Search over pressure for a set density in ScAgO3 (P6_3cm)

Calculations with PBE, run in GPAW, are used to find the pressure at which ScAgO3 (P6_3cm) has a density of 5.367 g/cm³ to within 0.010 g/cm³. The available settings are limited to 0, 2, 4 and 8 GPa.

The first run, at 0 GPa, gives 5.291 g/cm³. Because pressure raises the density, a value that is too low points towards 4 GPa. That setting yields 5.429 g/cm³.

A straight line through the last two runs reaches the target at about 2.2 GPa. The nearest available setting is 2 GPa, which gives 5.362 g/cm³. That meets the target of 5.367 g/cm³ within the tolerance, and the search stops after three runs.